The mean nearest-neighbour distance of ScRu (CsCl type) should come to 2.7707 Å, within 0.0080 Å. I searched for the share of Ru replaced by Al that does this, using r2SCAN in the unnamed plane-wave code. The calculations can only be done at 0, 25, 50, 75 and 100 %, so those are the values to pick from.

I began with a run at 50 %. It came out at 2.8422 Å. The value was too high. With one point I didn't know the direction, so I tried 0 %. That gave 2.7655 Å. So 0 % does it, with 2.7655 Å. In total I needed two runs. Interpolating between runs, exactly 2.7707 Å would be reached at about 3.4 %.